Biaxial strain in its plane needed for a given maximum zone-centre phonon frequency without LO shift in TaS2 (single layer)

At what biaxial strain in its plane does the maximum zone-centre phonon frequency without LO shift of TaS2 (single layer) come to 332 cm⁻¹, within a tolerance of 2 cm⁻¹? Calculations with PET-OMat-S in UPET are used to find out. For this question the available runs cover 0, +0.75, +1.5 and +3 % only.

The search begins at 0 %, where the result is 365 cm⁻¹. Too high at the extreme setting, so the next run moves inward. At +0.75 % the result is 356 cm⁻¹. Taking a straight line through the previous two runs, the target falls at about +2.75 %, and the closest setting that can be used, +3 %, produces 333 cm⁻¹. This meets the target of 332 cm⁻¹ within the tolerance, and the search is complete.